Which of the point defects in crystals that contain selenium has the defect formation energy we want

We look for a crystal with a defect formation energy of 2.559 eV, within 0.070 eV, among 12 point defects in crystals that contain selenium, calculating one candidate after another with PBE+D3(BJ) in Quantum ESPRESSO.

For each candidate, the outward shift of the neighbours has already been calculated. Those values are as follows.

\begin{tabular}{lrrr}
\hline
candidate & crystal structure & defect & mean outward shift of neighbours (Å) \\
\hline
BiSbTe2Se & R3m & Sb-on-Se antisite, cell of 35 atoms & -0.011 \\
Bi4Se3 & R-3m & Se vacancy (6-fold site), cell of 27 atoms & -0.114 \\
GaIn3Se3S & P3m1 & S-on-Se antisite (site 1 of 3), cell of 32 atoms & -0.030 \\
Al4TeSe2S & P3m1 & S vacancy, cell of 31 atoms & -0.210 \\
GaIn3Se4 & P3m1 & In vacancy (site 2 of 3), cell of 31 atoms & -0.407 \\
SiSe2 & P2\_1/c & Se vacancy (site 4 of 4), cell of 23 atoms & -0.015 \\
SnSeS & P3m1 & S vacancy (site 4 of 4), cell of 35 atoms & 0.074 \\
InSe & P-6m2 & Se-on-In antisite (site 2 of 2), +2\% biaxial strain in the (0001) plane, cell of 32 atoms & 0.009 \\
Ga2In2TeSe3 & P3m1 & Ga vacancy (site 2 of 2), −3\% biaxial strain in the (0001) plane, cell of 31 atoms & -0.552 \\
Sb2Se3 & R-3m & Se vacancy (3-fold site), cell of 34 atoms & -0.133 \\
GaIn3Te2Se2 & P3m1 & Se vacancy (next to 3 In), cell of 31 atoms & -0.257 \\
In2SeS & R3m & S vacancy, cell of 27 atoms & -0.282 \\
\hline
\end{tabular}

Looking at earlier results for point defects in crystals that contain selenium, a larger outward shift of the neighbours generally comes with a lower defect formation energy. This trend, limited to point defects in crystals that contain selenium, shapes the search.

1. For the Se vacancy in Sb2Se3, the first crystal calculated, the defect formation energy is 1.630 eV.
2. Too low, so we turn to a smaller outward shift of the neighbours, choosing the S vacancy in In2SeS (-0.282 Å), which gives 2.560 eV.

That settles it: this is the crystal that meets the target of 2.559 eV.